We now ask at which biaxial strain in the (001) plane the band gap of SiGeO4 (P-42_1m) reaches 2.75 eV, to within 0.02 eV, and we answer this with calculations using PBEsol in VASP. In answering this, we are restricted to the settings at which a run can be made, namely -1, 0, +1 and +2 %.

At 0 %, the first calculation gives a value of 2.96 eV.

The value is above the target, but from one run alone we cannot tell in which direction to go. A second run at +1 % gives 2.85 eV.

Fitting a straight line to the last two points, we expect the target at about +1.9 %, so the next run is at +2 %, the nearest available setting. It yields 2.76 eV.

The result therefore lies close enough to the target of 2.75 eV, and we stop after three runs.